Tuning of TiAlMoC (P-3m1) toward a target lattice parameter a by means of the pressure

Runs at different values of the pressure were performed with PBEsol in the unnamed code in order to bring the lattice parameter a of TiAlMoC (P-3m1) to 3.009 Å, within 0.002 Å. The settings accessible to the calculations are restricted to 0, 2, 4 and 6 GPa.

The search is started at 0 GPa, which yields 3.021 Å.

Because pressure usually shortens the lattice parameters, and the current value is too high, the search was moved to 4 GPa. There, 2.996 Å was obtained.

The last two runs define a straight line that meets the target near 1.9 GPa. The closest setting that can be used is 2 GPa, which gives 3.008 Å.

Since the deviation from 3.009 Å is within the tolerance, this setting was accepted and the search was terminated after three runs.